Search among 10 crystals of space group C2/m for a band gap of 0.997 eV, tolerance 0.100 eV. Method: HSE06@PBE in GPAW, one candidate per run. The input structures had already been relaxed using rev-vdW-DF2.

Candidates and their known mean atomic mass:

```
candidate   mean atomic mass (u)
CdSn3O4                     66.6
SnBiSbTe4                  137.1
W2TeSe3                    122.0
W2Te3Se                    138.2
CdSnCl4                     62.2
AlBN2                       16.5
GaTlBr2Cl2                  84.1
CdSnI2Br2                  107.5
MoTeSe                     100.8
CdPbO2                      87.9
```

For crystals of space group C2/m, earlier results show a trend: those with a higher mean atomic mass mostly have a smaller band gap. The search uses this.

We start with CdPbO2. Result: 2.083 eV. Too high, so we look for a higher mean atomic mass. W2TeSe3 has 122.0 u. It gives 1.261 eV. Linear estimate from the last two results: mean atomic mass near 133.0 u. Closest remaining candidate: SnBiSbTe4, at 137.1 u. Result: 0.371 eV. Search closed. Based on the results so far and the search rule, the target crystal should have a mean atomic mass between 122.0 u and 137.1 u. No untried candidate falls in that range. The closest result was that of W2TeSe3, at 1.261 eV.